Among 12 crystals of space group R3m, we seek one whose density is 5.7 g/cm³ within 0.2 g/cm³, calculating candidates one by one with PBEsol in VASP 6.6.1.

The table below gives the mean atomic mass of each candidate, which is known in advance.

| candidate | mean atomic mass (u) |
|---|---|
| Al2NiAg | 55.1 |
| KSe3Cl | 62.3 |
| ZrVWC2 | 70.0 |
| AlGa3InP5 | 50.6 |
| ZrSn2N4 | 55.0 |
| AgSbSeS | 85.2 |
| AlGa6Sb4N3 | 69.6 |
| AgAu3Pb4 | 190.9 |
| YAl2InN4 | 39.2 |
| MgHg2PbTe4 | 142.9 |
| Li4In2CoCu | 47.5 |
| AlB4Sb5 | 67.9 |

In earlier results for crystals of space group R3m, the mean atomic masses and densities have mostly risen together, a higher mean atomic mass usually meaning a higher density. The selection follows this pattern. We begin with KSe3Cl, which gives 3.4 g/cm³. The next candidate, ZrVWC2, has a higher mean atomic mass, namely 70.0 u, since the last result was too low. Its value is 9.7 g/cm³. This is too high, so a crystal with a lower mean atomic mass is taken next: AlB4Sb5, whose mean atomic mass is 67.9 u. It gives 5.7 g/cm³. This is the crystal that was sought, and the search ends after three runs.